**Identifying a crystal with a prescribed formation energy among crystals that contain tungsten**

The aim is to identify which of 15 crystals that contain tungsten has a formation energy of -0.91 eV/atom, to within 0.03 eV/atom. The formation energy is calculated with PBE+D3(BJ) in VASP, one candidate at a time.

Previous calculations have established the mean nearest-neighbour distance of each candidate. The table below presents these values.

```
candidate,structure,mean nearest-neighbour distance (Å)
WMo3Te7Se,Pm,2.7077
Ta2WMoS8,Pmm2,2.4326
Ta2WS6,Cm,2.4274
ReW2MoSe8,Pm,2.5314
WMoSe4,C2/m,2.5310
WTeSe,R3m,2.6048
TiWSe2S2,P-6m2,2.4765
HfTi2WS8,P-6m2,2.4509
TaNbW2S8,P1,2.4198
TiWSeS3,P3m1,2.4350
NbW3S8,Imm2,2.4127
TaVW2S8,Pmm2,2.3949
W3MoTe8,Pm,2.7428
W4TeS7,Cm,2.4326
WMoSe4,P-6m2,2.5319
```

In selecting candidates, use is made of the observation, based on earlier results for crystals that contain tungsten, that a larger mean nearest-neighbour distance is mostly associated with a higher formation energy.

1. The first candidate is WTeSe, with a formation energy of -0.28 eV/atom.
2. To lower the result, a candidate with a smaller mean nearest-neighbour distance is selected, namely TaNbW2S8 (2.4198 Å). It yields -1.05 eV/atom.
3. The straight line defined by the last two results reaches the target at a mean nearest-neighbour distance of approximately 2.4534 Å. The next calculation is therefore made for HfTi2WS8, whose mean nearest-neighbour distance of 2.4509 Å is closest, and gives -1.20 eV/atom.
4. This departs from the rule of thumb: the result for HfTi2WS8 lies further from the target, so factors other than the mean nearest-neighbour distance must also play a part. To raise the result, a candidate with a larger mean nearest-neighbour distance is selected, namely WMoSe4 (P-6m2) (2.5319 Å). It yields -0.62 eV/atom.
5. Linear estimation from the two latest results indicates a mean nearest-neighbour distance of about 2.4914 Å. Of those remaining, TiWSe2S2 (2.4765 Å) is the nearest, and it gives -0.92 eV/atom.

The result matches the target of -0.91 eV/atom within the tolerance, so this crystal is identified as the one sought.